The question here: at what biaxial strain in the (001) plane does the volume per atom of TaNb2CoRu8 (Cm) reach 14.28 Å³, within 0.01 Å³? We answer it with r2SCAN calculations in VASP 6.6.1. Calculations can be done at -1.5, -1, -0.5 and 0 % and at no other settings.

We start at -1 % and get 14.09 Å³. The current value is too low. From physics, stretching a crystal usually gives it more volume, so the search moves on to 0 %. The result is 14.28 Å³. That meets the target, so we stop after two runs.